# Dependence of the bulk modulus of MgAu (CsCl type) on share of Au replaced by Ag

This section determines the share of Au replaced by Ag at which the bulk modulus of MgAu (CsCl type) equals 82.3 GPa to within 0.8 GPa, using LDA calculations in the unnamed plane-wave code. Only the settings 25, 50, 75 and 100 % are accessible to the calculations.

The initial run is made at 50 % and yields 92.8 GPa.

The first result lies above the target, but the direction in which to proceed cannot be inferred from one run. At 25 %, the value is 98.3 GPa.

Linear estimation from the last two results places the target near 98 %. The closest setting available is 100 %, where the value is 82.0 GPa.

The result is within the tolerance, so the search is complete after three runs.